Which of 11 films that contain thorium has an electron affinity of 3.010 eV, within 0.050 eV? The electron affinity is calculated for one candidate at a time. The calculations use PBEsol in the unnamed code. For each candidate, the mean nearest-neighbour distance has already been calculated. The values are collected below.

| candidate | crystal structure | film | mean nearest-neighbour distance (Å) |
|---|---|---|---|
| ThAgPO(100) | P4/nmm | 4.0 Å | 2.37 |
| ThCl4(110) | I4_1/amd | 11.9 Å | 2.67 |
| ThHfSi2O8(100) | I-4m2 | 10.3 Å | 1.73 |
| ThSbTe(100) | P4/nmm | 8.8 Å | 3.11 |
| Th5Si5Se4O16(110) | – | 13 Å, Se at the surface | 1.85 |
| ThBaTe4(110) | C2/m | 5.7 Å | 2.99 |
| Th2CeO6(001) | Immm | 5.8 Å | 2.31 |
| ThS2(001) | Pnma | 8.6 Å | 2.76 |
| Th5Si5S4O16(110) | – | 13 Å, S at the surface | 1.83 |
| ThCo2As2(100) | P4/nmm | 4.1 Å | 2.36 |
| ThHfAg2P2O2(100) | – | 8 Å, Hf at the surface | 2.32 |

For films that contain thorium, earlier results link two properties. When the mean nearest-neighbour distance is larger, the electron affinity is mostly larger. The search follows this trend.

The search begins with ThSbTe(100). The electron affinity is 3.948 eV. The value is too high. The next crystal, ThCo2As2(100), has a smaller mean nearest-neighbour distance: 2.36 Å. It gives 3.915 eV. The result is above the target. A crystal with a smaller mean nearest-neighbour distance is needed. ThHfSi2O8(100) has a mean nearest-neighbour distance of 1.73 Å, and it gives 2.834 eV. A straight line through the last two results puts the target at a mean nearest-neighbour distance of about 1.83 Å. Among the crystals left, Th5Si5S4O16(110) comes nearest, at 1.83 Å. It gives 3.869 eV. Consider where the search now stands. Judging by the results and the search rule, the wanted mean nearest-neighbour distance lies between 1.73 Å and 1.83 Å. Every candidate still untried falls outside this interval. The best result so far is that of ThHfSi2O8(100). It reached 2.834 eV. The search therefore closes without a match.